For HfMoP2 (Imm2), the strain along [001] under uniaxial stress giving a Fermi velocity of 2.97 ×10⁵ m/s within 0.01 ×10⁵ m/s is located with PBE calculations in GPAW 26.7.0. Runs are restricted to -2.4, -1.6, -0.8 and 0 %, and no other settings can be used.

The first run, at 0 %, gives 2.95 ×10⁵ m/s.

A result below the target was obtained at the very first setting, which lay at one end of the range. Only one direction was therefore left open, and −1.6 % was run next, giving 3.02 ×10⁵ m/s.

Linear estimation from the last two runs gives about −0.46 %. The run is made at −0.8 %, the closest available, with the result 2.97 ×10⁵ m/s.

This is within the tolerance, and the search ends.